Task: among 12 crystals that contain antimony, find one with a formation energy of -0.5493 eV/atom, within 0.0500 eV/atom. Each candidate is calculated in turn with PBE in CP2K 2026.2. The candidates and their known mean atomic mass are listed here.

| candidate | mean atomic mass (u) |
|---|---|
| Tl6SbPO6 (Cm) | 105.4 |
| ScSbTe3 (Cc) | 109.9 |
| K2NbSbO6 (P4/mmm) | 38.9 |
| BiSbTe3 (Cc) | 142.7 |
| Ge2BiSbTe5 (Cm) | 123.8 |
| Hf6W6BiSb3 (R3) | 171.8 |
| AlSbP2Cl2 (P2/m) | 46.9 |
| Ge3SnSb4 (P-3m1) | 103.0 |
| ScHg2SbO6 (Fm-3m) | 66.4 |
| CsRbSb4S8 (P1) | 68.7 |
| Bi2SbAs3 (Cm) | 127.4 |
| TaNbSb2 (Cm) | 129.3 |

For crystals that contain antimony, those with a higher mean atomic mass mostly have a higher formation energy. This guides the choice. The first candidate is TaNbSb2. Its formation energy comes out as 0.0023 eV/atom. That is too high. So a crystal with a lower mean atomic mass is next: Ge3SnSb4, with 103.0 u. It gives 0.1475 eV/atom. This is further from the target, not closer. So the mean atomic mass is not the only factor. We go on with the search after Ge3SnSb4. To lower the result, a candidate with a lower mean atomic mass is needed, and ScHg2SbO6 (66.4 u) is calculated next, giving -1.1356 eV/atom. The last two results give a straight line. The target lies at a mean atomic mass of about 83.1 u. Of the candidates left, CsRbSb4S8 is closest (68.7 u). It gives -0.5031 eV/atom. So this is the crystal we wanted. It meets -0.5493 eV/atom.